This brief searches 8 crystals of space group P-3m1 for a Fermi velocity of 8.67 ×10⁵ m/s within 0.20 ×10⁵ m/s. Candidates are calculated one by one with r2SCAN in VASP. Each structure had first been relaxed with LDA.

Listed below is the mean atomic mass of each candidate, known beforehand.

| candidate | mean atomic mass (u) |
|---|---|
| ZnPtSn2 | 124.5 |
| ZnPtSb2 | 126.0 |
| ZnPtGe2 | 101.4 |
| MnCu2 | 60.7 |
| Hf2CN | 95.7 |
| ZnPtSi2 | 79.2 |
| LiTiS2 | 29.7 |
| CoPd | 82.7 |

For crystals of space group P-3m1, earlier data link a higher mean atomic mass to a higher Fermi velocity in most cases, and this steers the selection.

A first calculation, for CoPd, gives 4.26 ×10⁵ m/s. The result falls short, so a higher mean atomic mass is tried: ZnPtSn2, at 124.5 u, gives 10.28 ×10⁵ m/s. Above target. Next is ZnPtGe2, whose mean atomic mass is lower, at 101.4 u. It returns 8.55 ×10⁵ m/s. The search ends with this crystal, which meets the target after three runs.